# Searching over pressure for a target minimum direct gap in BaSrTi2O6 (Pm)

For BaSrTi2O6 (Pm) I wanted the pressure at which the minimum direct gap reaches 2.53 eV, within 0.02 eV. I searched for it with PBE calculations in Quantum ESPRESSO 7.5. The available settings are 0, 2, 4 and 6 GPa. No runs are possible between or beyond these values.

My first run was at 0 GPa. It gave 2.67 eV.

My first run used a setting at one end of the available range, and its value was already too high. That left only the settings on one side, so I ran 2 GPa next, which gave 2.53 eV. Since this lies within the tolerance, no further runs were needed. The search took two runs in total.